Calculations with Stillinger-Weber in LAMMPS are used to find the biaxial strain in the (001) plane that brings the strain normal to the plane of ZnCd2HgS4 (Pm) to 2.0 % within 0.2 %. Only the following settings can be evaluated: -3, -1.5, +1.5 and +3 %.

The first run, at +1.5 %, gives -1.2 %. At this stage the result is too low. It is known that a crystal that is stretched in a plane usually gets thinner across it. The search therefore moves to -3 %, where the value is 2.4 %.

The target lies between the results at -3 % and +1.5 %, so the next run is made at -1.5 %, between the two. It gives 1.2 %. Although the results for -3 % and -1.5 % enclose the target of 2.0 %, neither lies within the tolerance, and no setting between them is available. The closest result is 2.4 %, obtained with -3 %. A linear estimate puts the required setting at about -2.5 %.